At what biaxial strain in the (001) plane does the in-plane stress of Ba2ZrTiO6 (Fm-3m) reach -5.2 GPa, to within 0.7 GPa? We answer this with calculations using PET-OMat-S in UPET. It should be borne in mind that the computations are limited to -2, -1, +1 and +2 %.

The opening run is made at +1 %, and it returns 2.9 GPa.

As the current value is too high and more stretching needs more tensile stress, the search moves to -2 %. This gives -6.8 GPa.

The runs at -2 % and +1 % bracket the target. A run at -1 %, inside that interval, yields -3.2 GPa.

The neighbouring settings -2 % and -1 % give results on either side of the target of -5.2 GPa, and neither is within the tolerance. Of the two, -2 % comes closer, with -6.8 GPa. If the result varied linearly between them, the target would be reached at about -1.6 %.